Matching a target band gap in SnPbO3 (I4/mcm) by varying the biaxial strain in the (001) plane

The band gap of SnPbO3 (I4/mcm) is to be brought to 2.10 eV, within 0.01 eV. The required biaxial strain in the (001) plane is found by runs with r2SCAN, done in VASP 6.6.1. The runs are limited to -1.5, -0.75, 0, +0.75 and +1.5 %.

At 0 %, a first value of 2.28 eV is obtained. This is too high. From one run, the direction is not known. So a second run is made at -1.5 %. It gives 2.37 eV.

The wrong way was taken. The search turns back, to +0.75 %. There, 2.21 eV is found. A straight line through the last two runs reaches the target at about +2.30 %. The nearest available setting is +1.5 %. It gives 2.10 eV. This lies within the tolerance of the target. The search is finished after four runs.